**Search over biaxial strain in the (0001) plane for a set minimum direct gap of In2O3 (R-3c)**

In2O3 (R-3c): which biaxial strain in the (0001) plane gives a minimum direct gap of 1.62 eV, to within 0.02 eV? Calculations with LAK in VASP 6.6.1 should answer this. The available settings are 0, +1.2, +2.4 and +3.6 %. No runs are possible between or beyond them.

At +2.4 % the result is 1.75 eV.

The value is too high, but a single run gives no direction. Tried +1.2 % next and got 1.87 eV.

A straight line through the last two runs reaches the target at about +3.7 %. Nearest available setting is +3.6 %, which gives 1.61 eV.

Inside the tolerance, so search finished. Total: three runs.